### Which of the crystals that contain ruthenium has the density of states near the Fermi level we want

Among 11 crystals that contain ruthenium, I searched for one with a density of states near the Fermi level of 0.85 states/eV per atom, within 0.03 states/eV per atom. The calculations used r2SCAN+rVV10 in VASP, one candidate per run. The geometries come from an earlier relaxation with r2SCAN. That is not the method behind the values here. For all candidates, the mean atomic mass is known beforehand:

| candidate | mean atomic mass (u) |
|---|---|
| RhRu5 (C2/m) | 101.4 |
| ZnRu2Ge (P4/mmm) | 85.0 |
| TiRu (CsCl type) | 74.5 |
| TaNbCo3Ru3 (P-4m2) | 94.2 |
| TiTaCo5Ru (Pmm2) | 78.1 |
| NbAlRu2 (P4/mmm) | 80.5 |
| NiPdRuSi6 (Imm2) | 48.3 |
| TiTaRu2 (P4/mmm) | 107.7 |
| Al2CuRu (Cmme) | 54.6 |
| KRu2BiO6 (P4/mmm) | 54.6 |
| YRu2Si2 (I4/mmm) | 69.4 |

The choice was guided by earlier results for crystals that contain ruthenium. In those, a higher mean atomic mass mostly came with a higher density of states near the Fermi level.

The first candidate is NbAlRu2. Its density of states near the Fermi level comes out as 0.29 states/eV per atom. This falls short. TiTaRu2 has a higher mean atomic mass, 107.7 u, so I tried it next. It gives 0.86 states/eV per atom. So this is the crystal that meets 0.85 states/eV per atom.